We want to find the pressure at which ZnAu (CsCl type) has a density of 15.427 g/cm³, give or take 0.060 g/cm³. To do so, we run calculations with PBEsol in VASP. Only the following settings can be computed: 0, 5, 10 and 15 GPa.

We begin at 0 GPa, which gives 14.214 g/cm³. The value so far is too low. Since pressure raises the density, the next setting to try is 5 GPa, on the side this points to. It gives 14.679 g/cm³. The last two points, joined by a straight line, suggest about 13.0 GPa. So the next run is at 15 GPa, the nearest setting, with a result of 15.454 g/cm³. That result lies within the tolerance, and the search ends here, after three runs.